Solution: the biaxial strain in the (0001) plane needed for a given mean nearest-neighbour distance of Ti6VC2N5 (R3m)

Problem: find the biaxial strain in the (0001) plane for which the mean nearest-neighbour distance of Ti6VC2N5 (R3m) is 2.131 Å, within 0.001 Å. Method: calculations with PET-OMat-S, carried out in UPET 0.3.1. Runs are possible at 0, +0.5, +1 and +1.5 % and at no other setting.

A first run is made at +1 %, and it gives 2.127 Å. It is known that stretching a crystal usually moves its atoms apart. Since the value so far is too low, this points the search toward +1.5 %, and that setting gives 2.131 Å. This meets the target of 2.131 Å within the tolerance, and the search ends.